**Screening of silicon-doped crystals for a wanted maximum gap near the Fermi level**

Which of 11 silicon-doped crystals has a maximum gap near the Fermi level of 0.480 eV, within 0.100 eV, is determined with r2SCAN+D3(BJ)-ATM in the unnamed plane-wave code, the maximum gap near the Fermi level being calculated for one candidate at a time.

The candidates are listed below together with their distance to the site's neighbours, taken from earlier calculations.

| candidate | crystal structure | defect | mean distance to neighbours (Å) |
|---|---|---|---|
| NbInO4 | P2/c | Si-doped, cell of 24 atoms | 1.85 |
| In2S3 | R-3c | Si-doped, cell of 30 atoms | 2.42 |
| Al5In2As4P3 | R3m | Si-doped, cell of 42 atoms | 2.46 |
| MgAlInSe4 | I-4 | Si-doped, cell of 56 atoms | 2.29 |
| La2MgGeO6 | R-3 | Si-doped, cell of 40 atoms | 1.81 |
| BSb | zinc blende | Si-doped, cell of 32 atoms | 2.51 |
| GaAlN2 | P-4m2 | Si-doped, cell of 32 atoms | 1.78 |
| In2Ge2O7 | C2/m | Si-doped, cell of 33 atoms | 1.63 |
| Al2InAsP2 | P3m1 | Si-doped, cell of 54 atoms | 2.45 |
| GaInN2 | Cm | Si-doped, cell of 36 atoms | 1.80 |
| Sb2TeSe2 | R3m | Si-doped, cell of 35 atoms | 2.82 |

It is known from earlier results for silicon-doped crystals that the maximum gap near the Fermi level is mostly smaller when the distance to the site's neighbours is larger. The search is directed accordingly.

The first candidate is Si-doped Al2InAsP2, for which a maximum gap near the Fermi level of 1.529 eV is obtained. This is too high, so a crystal with a larger distance to the site's neighbours is taken next: Si-doped Sb2TeSe2, with 2.82 Å. It gives 0.465 eV. This crystal matches the target of 0.480 eV, and the search is stopped.